We seek the biaxial strain in the (0001) plane that brings the minimum direct gap of WMoTe2Se2 (P-6m2) to 0.22 eV. The tolerance is 0.01 eV. Calculations use rSCAN in GPAW. Structural relaxation was done separately, with r2SCAN+D3(BJ). Calculations are available only at -0.75, 0, +0.75 and +1.5 %.

A first run at 0 % yields 0.37 eV. Too high so far. With one run, the way is unclear. We test +0.75 %, which gives 0.29 eV. The last two runs suggest, by a straight line, about +1.41 %. The closest setting we can use is +1.5 %. It yields 0.22 eV. The target is reached within the tolerance. In total, three runs were made.